The volume per atom of Si (diamond) depends on the biaxial strain in the (111) plane. The aim is a value of 20.8 Å³, within 0.1 Å³. The runs use spline MEAM in LAMMPS 22 Jul 2025. Calculations are available only at 0, +1.5, +3 and +4.5 %.

The first run is at 0 %. It gives 20.0 Å³.

A result that is too low calls for a change of setting. The change is chosen because stretching a crystal usually gives it more volume. +3 % is taken next. It yields 20.8 Å³.

This value is close enough to the target. The search is complete.